# The pressure that gives GaAlAs2 (P3m1) a chosen minimum direct gap

The target is a minimum direct gap of 0.957 eV for GaAlAs2 (P3m1), within 0.020 eV. The setting to vary is pressure. Each run uses PBEsol in GPAW. The settings at which a calculation may be performed are restricted to 0, 2, 4 and 8 GPa.

A first calculation at 2 GPa gives 0.838 eV.

The value is below the target. The direction is not yet known. A second run at 4 GPa gives 0.953 eV.

This result is within the tolerance. In total the search used two runs.